Adjusting pressure in Zr2CrMo5N8 (P2/m) until the lattice parameter c matches the target

Question for this entry: at which pressure does the lattice parameter c of Zr2CrMo5N8 (P2/m) come to 11.2829 Å (within 0.0030 Å)? I answer it with r2SCAN runs in VASP. For this, I am restricted to runs at 0, 3, 6 and 9 GPa.

Starting at 0 GPa, I get 11.3509 Å. The current value is too high, and pressure usually shortens the lattice parameters. That points me to 6 GPa, which came out at 11.3039 Å. The linear estimate from the last two runs is about 8.7 GPa. I used 9 GPa, the closest setting, and got 11.2822 Å. Close enough to 11.2829 Å. Search done.